Of 12 films that contain bismuth, which reaches an ionisation energy of 5.649 eV, within 0.200 eV? Calculations with r2SCAN in GPAW answer this, one candidate at a time.

The band gap of each candidate, known from earlier calculations, is listed below.

```
candidate        crystal structure    film  band gap (eV)
BiPO4(001)                    Cmcm   3.6 Å           3.56
CsNa2Bi(110)               Heusler   5.7 Å           0.37
Bi2SeO2(101)                I4/mmm   7.4 Å           2.20
BiSI(010)                     Pnma   8.4 Å           2.42
InBiTe2(11-20)                R-3m   4.5 Å           0.74
Ge2BiSbTe5(010)                 Cm  12.1 Å           0.74
KBiS2(11-20)                  R-3m  10.2 Å           1.42
NbSi2BiO8(100)               I-4m2   6.8 Å           2.48
BiS2(001)                     C2/m   4.4 Å           1.81
Al2GaBi3(010)                 Imm2  13.5 Å           0.33
Na3Bi(0001)               P6_3/mmc  19.2 Å           0.44
Ba2TaBiO6(010)                C2/m   6.1 Å           3.40
```

Among films that contain bismuth, those with a larger band gap have mostly had a higher ionisation energy in earlier results, and the search uses this. NbSi2BiO8(100) is calculated first and gives 6.880 eV. Too high. Next is a crystal with a smaller band gap: KBiS2(11-20), at 1.42 eV. It gives 4.446 eV. The last two results, joined by a straight line, suggest a band gap of about 1.94 eV. The nearest candidate still available is BiS2(001) at 1.81 eV. It gives 5.751 eV. That is close enough to the target, and this crystal is the one looked for.